**Finding a target estimated Vickers hardness among crystals of four elements**

The task: among 9 crystals of four elements, find a crystal with an estimated Vickers hardness of 11.66 GPa, within 0.30 GPa. UPET with PET-MAD-S 1.6 calculates one candidate after another.

Earlier calculations give the bulk modulus of each candidate, as the following table lists.

<table>
<tr><th>candidate</th><th>structure</th><th>bulk modulus (GPa)</th></tr>
<tr><td>Al2Ga3Sb3P2</td><td>Imm2</td><td>59.1</td></tr>
<tr><td>Si2GeSnC2</td><td>I-4m2</td><td>130.4</td></tr>
<tr><td>Al2In3Sb3As2</td><td>Imm2</td><td>51.9</td></tr>
<tr><td>AlGa2P2N</td><td>Cm</td><td>101.0</td></tr>
<tr><td>Al6InAs6P</td><td>Imm2</td><td>67.5</td></tr>
<tr><td>AlGa3Sb2P2</td><td>P3m1</td><td>62.9</td></tr>
<tr><td>Al2GaSb2As</td><td>Cm</td><td>55.2</td></tr>
<tr><td>GaIn5SbP5</td><td>Pmm2</td><td>62.0</td></tr>
<tr><td>Ga5SbAs3P</td><td>Cm</td><td>62.3</td></tr>
</table>

The choice follows a trend from earlier results for crystals of four elements: those with a higher bulk modulus mostly have a higher estimated Vickers hardness.

A first calculation for Al6InAs6P yields 5.83 GPa.

The result lies below the target. We therefore turn to Si2GeSnC2, whose bulk modulus of 130.4 GPa is higher, and obtain 12.75 GPa.

The result lies above the target. We therefore turn to AlGa2P2N, whose bulk modulus of 101.0 GPa is lower, and obtain 9.69 GPa.

The results collected so far and the rule behind the search point to a bulk modulus between 101.0 GPa and 130.4 GPa. The untried candidates do not reach into this window, so the search closes without a find. Of the crystals computed, Si2GeSnC2 comes closest, with 12.75 GPa.